## Choosing the strain along [001] under uniaxial stress that gives MoB (I4_1/amd) a wanted density

Using PBEsol in the unnamed plane-wave code, we look for the strain along [001] under uniaxial stress that brings the density of MoB (I4_1/amd) to 8.785 g/cm³, within 0.009 g/cm³. We're limited here, because the only settings available for a run are -4.5, -3, -1.5 and 0 %.

Our opening run at -3 % yields 8.852 g/cm³. What we have so far is too high. Physics helps here: stretching a crystal usually lowers its density. Following that, the next setting is 0 %, and it gives 8.726 g/cm³. A straight line through the last two runs reaches the target at about -1.4 %. The nearest setting we can use is -1.5 %, and it gives 8.790 g/cm³. That result is within the tolerance, and the search ends.

Here are all of those runs again, listed in the order we did them.

| strain (%) | density (g/cm³) |
|---|---|
| -3 | 8.852 |
| 0 | 8.726 |
| -1.5 | 8.790 |